Which of 10 sheets that contain bismuth has an energy above the bulk of 0.706 J/m², to within 0.008 J/m²? We calculate the energy above the bulk for one candidate at a time, using PET-OMAD-S+D3(BJ) in UPET 0.3.1. From earlier calculations we have the layer spacing for each candidate. These values are shown below.

| candidate | form | layer spacing (Å) |
|---|---|---|
| BiSbTe3 | 2 layers | 9.858 |
| Bi3SbTe3Se3 | 2 layers | 9.725 |
| Bi2S2O | 2 layers | 13.596 |
| Bi2S3 | 2 layers | 8.945 |
| BiSbS3 | 3 layers | 8.899 |
| Bi2Se3 | 2 layers | 9.314 |
| Bi2Sb4Te9 | 2 layers | 9.815 |
| Bi2Te3 | 2 layers | 9.938 |
| BiSbSe3 | 3 layers | 9.262 |
| Bi2TeSeS | 2 layers | 9.308 |

The search is guided by a trend seen in earlier results for sheets that contain bismuth. In these, the ones with a larger layer spacing mostly have a higher energy above the bulk as well. Beginning with Bi3SbTe3Se3, we find 0.687 J/m². Since the result is too low, we choose Bi2Te3, whose layer spacing of 9.938 Å is larger. The calculation gives 0.711 J/m². We have therefore found the crystal we were looking for, after two runs in total.